We seek the pressure at which Hg2TeO3 (Pma2) has a lattice parameter b of 5.808 Å. A deviation of 0.006 Å is accepted. The lattice parameter b is calculated with r2SCAN+D3(BJ), using VASP. Calculations are available only at the following settings: 0, 0.5, 1, 1.5 and 2 GPa.

The first run, at 0 GPa, gives 5.873 Å. The current value is too high. We recall that pressure usually shortens the lattice parameters. This points to 1 GPa as the next setting, and the calculation gives 5.811 Å. At 1 GPa, the result of 5.811 Å is acceptable. The search is complete.